In this protocol the band gap of 14 crystals that contain indium is calculated one crystal after the other with r2SCAN+rVV10 in VASP until one of them reaches 0.61 eV within 0.07 eV. The structures used here were not relaxed in the present calculations but had previously been relaxed with r2SCAN. Already available for every candidate is the mean atomic mass, listed in the following table.

```
candidate             mean atomic mass (u)
ScGa2InN4 (Cmmm)                      44.4
GaIn2Sb2As (I-4m2)                   103.0
AlGaInAs3 (Cc)                        72.7
Sc6Al3Ga2InN12 (P-1)                  32.2
AlGa4In3As8 (Pm)                      78.1
NaSrIn3P4 (P-43m)                     64.3
GaIn2SbAs2 (I-4m2)                    95.2
Al2In4Sb3As3 (C2)                     91.9
In5Ag4Au3 (Cm)                       133.0
GaIn2As3 (Imm2)                       87.4
Sc2InN3 (P-3m1)                       41.1
AlIn3AsN3 (Pm)                        61.0
Sc3AlIn3N7 (Cm)                       43.2
In6Sb5N (P31m)                       109.3
```

Earlier results for crystals that contain indium show that those with a higher mean atomic mass mostly have a smaller band gap, and this guides the choice of the next candidate.

1. We begin with Sc3AlIn3N7, and the calculation gives 1.71 eV.
2. To bring the value down toward the target, a crystal with a higher mean atomic mass is chosen next: Al2In4Sb3As3, at 91.9 u, which gives 0.57 eV.

Since the value falls inside the tolerance, the search ends here with this crystal as the one sought.